Using revTPSS in VASP, the density is calculated for one candidate after another, in order to find which of 12 crystals that contain nickel reaches 11.1 g/cm³ within 0.2 g/cm³. The mean atomic mass is known for every candidate and is given in the following table.

| candidate | mean atomic mass (u) |
|---|---|
| Ni3Ge (Cu3Au type) | 62.2 |
| NiRu (P4/nmm) | 79.9 |
| Ni3Pt (P2/m) | 92.8 |
| Ni2Si (P6_3/mmc) | 48.5 |
| Co2Ni6Si3Ge (P3m1) | 52.2 |
| AlNi6Si (P4/mmm) | 50.9 |
| NiPd (P4/mmm) | 82.6 |
| Ni3Pt (Cu3Au type) | 92.8 |
| In2Ni6C (Fm-3m) | 66.0 |
| Ni2Ge (P6_3/mmc) | 63.3 |
| Ni3Pd3Si2Ge (P-6) | 69.3 |
| MnNi3 (Cu3Au type) | 57.8 |

Among crystals that contain nickel, a higher mean atomic mass has in earlier results mostly gone with a higher density, and the search is guided accordingly. The first crystal calculated is Ni3Ge, with a result of 9.5 g/cm³. The value is too low. Taking NiRu next, whose mean atomic mass is 79.9 u and thus higher, gives 11.0 g/cm³. As this agrees with the target value of 11.1 g/cm³ within the tolerance, this crystal is the one sought.